The target is a Debye temperature of 252.0 K, with a tolerance of 10.0 K. We compute candidates from 16 crystals that contain arsenic one after the other, using PET-MAD-S 1.6 in UPET. The following table gives the mean nearest-neighbour distance of the candidates, as obtained in earlier calculations.

```
candidate     structure  mean nearest-neighbour distance (Å)
GaIn2Sb2As           Cm                               2.5947
Al6SbAs3P2         P3m1                               2.4412
Cs4Ca4SbAs2P       I4mm                               3.2345
Al4AsP3             R3m                               2.3801
Al2GaAs2N          P3m1                               2.1976
Ga2InSbAsP       Pmn2_1                               2.4788
CaCuAs           P4/nmm                               2.7066
Al4SbAsP2           R3m                               2.4289
Al2GaIn4As7          C2                               2.5179
SnAs          rock salt                               2.8806
In5As3P2            R3m                               2.5896
TaNb5AsP5            Cm                               2.5439
Ga2SnPbAs2P2         Cm                               2.5448
Ga2AsP             P3m1                               2.3879
K4BeAsP             R3m                               2.7635
Ca3Ag3As2P        P-62m                               2.8104
```

Among crystals that contain arsenic, a larger mean nearest-neighbour distance has mostly gone together with a lower Debye temperature in earlier results, and the search makes use of this. We begin with Ga2InSbAsP and find 281.3 K. Too high. Next comes Ga2SnPbAs2P2, with a larger mean nearest-neighbour distance of 2.5448 Å. We obtain 249.2 K. That is within the tolerance, so the search has found its crystal.